Problem: at which biaxial strain in its plane does the mean nearest-neighbour distance of MoS2 (single layer) reach 2.4848 Å, within 0.0020 Å? I answer this with REBO calculations in LAMMPS. Only the following settings can be computed: 0, +1.5, +3 and +4.5 %.

I start at 0 %, which gives 2.4439 Å. The result is too low. I know that stretching a crystal usually moves its atoms apart, so the next setting is +3 %. It gives 2.4709 Å. A linear estimate from the last two runs puts the target at about +4.5 %. I use the nearest setting, +4.5 %, and obtain 2.4858 Å. The result lies within the tolerance, and I end the search.